The task is to find the biaxial strain in the (111) plane at which KBr (rock salt) has a maximum zone-centre phonon frequency without LO shift of 101 cm⁻¹. A result within 1 cm⁻¹ counts. We use PBE in VASP. The available settings are -2.4, -1.6, -0.8 and 0 %. No values in between can be computed here.

Our starting point is -2.4 %. There the value is 109 cm⁻¹. The first run sat at the edge of the available settings. Its result was too high, so every remaining candidate lies on one side. We try -1.6 % and get 106 cm⁻¹. A linear estimate from the last two runs puts the target near -0.27 %. We take the closest setting we have, 0 %. The result is 101 cm⁻¹. The result lies within the tolerance. The search is over after three runs.